## Finding the strain along [0001] under uniaxial stress that gives Mg2SiSnO6 (R3) a chosen transverse strain

In this example we want to find the strain along [0001] under uniaxial stress at which the transverse strain of Mg2SiSnO6 (R3) comes to −0.22 %, within 0.05 %. We answer this with calculations using rigid-ion Morse in LAMMPS. Only -3, -1.5, +1.5 and +3 % are available as settings for the runs, and any answer must be chosen from among them.

To get started, we calculate at −1.5 % and obtain 0.26 %.

Since the result so far is too high and since a crystal that is stretched in one direction usually shrinks across it, the sensible next step is +3 %. Running it gives −0.43 %.

From a linear estimate based on the latest two runs, the target should be reached at about +1.6 %. We choose +1.5 % as the nearest setting and obtain −0.23 %.

The result lies within the tolerance, which means the search is finished. Reaching −0.22 % took three runs.